### Determination of the biaxial strain in the (0001) plane giving a set strain normal to the plane for ZnCdSn2O6 (R3)

Question: at which biaxial strain in the (0001) plane does the strain normal to the plane of ZnCdSn2O6 (R3) reach 0.876 %, within 0.090 %? Answered by calculations with PBE in VASP. Only the settings -1, -0.5, +0.5 and +1 % are available for calculation.

First run, at -0.5 %: 0.456 %.

The value so far is too low. Since a crystal that is stretched in a plane usually gets thinner across it, the next setting is -1 %, on the side this indicates. It gives 0.927 %.

That meets the target of 0.876 % within the tolerance, so no further run is needed.

Interpolating between the runs gives about -0.946 % for exactly 0.876 %.